### A target longitudinal speed of sound among crystals that contain antimony

Target: a longitudinal speed of sound of 3.7 km/s, within 0.1 km/s. Candidates: 12 crystals that contain antimony. Each is calculated in turn with MACE-MPA-0 in MACE. Candidates with their known mean atomic mass:

| candidate | structure | mean atomic mass (u) |
|---|---|---|
| Al2Ga2SbAs3 | Pm | 67 |
| Sr4Sb2O | I4/mmm | 87 |
| Fe2BSb | P2_1 | 61 |
| B3SbAsP | Imm2 | 43 |
| K5Sr2Sb3 | I4/mmm | 74 |
| ScNiSb | half-Heusler | 75 |
| AlIn3Sb3N | P3m1 | 94 |
| MgSb2O6 | P-42_1m | 40 |
| Ca6Sb2AsN | Fm-3m | 57 |
| TiRuSb2O6 | C2/m | 49 |
| Ba2GaSbO6 | P4/mmm | 56 |
| Al3B3Sb2PN3 | P31m | 36 |

For crystals that contain antimony, earlier results link a higher mean atomic mass to a lower longitudinal speed of sound in most cases, which helps pick the next candidate.

The first candidate is MgSb2O6, with a longitudinal speed of sound of 6.6 km/s.

Above the target. AlIn3Sb3N has a higher mean atomic mass, 94 u, and gives 3.2 km/s.

A linear estimate from the last two results gives a mean atomic mass of about 86 u. The closest remaining candidate is Sr4Sb2O, with 87 u. It gives 4.0 km/s.

After three runs, no match has been found. The results and the guiding rule place the mean atomic mass of the wanted crystal between 87 u and 94 u, but no untried candidate lies in that interval. The nearest value came from Sr4Sb2O: 4.0 km/s.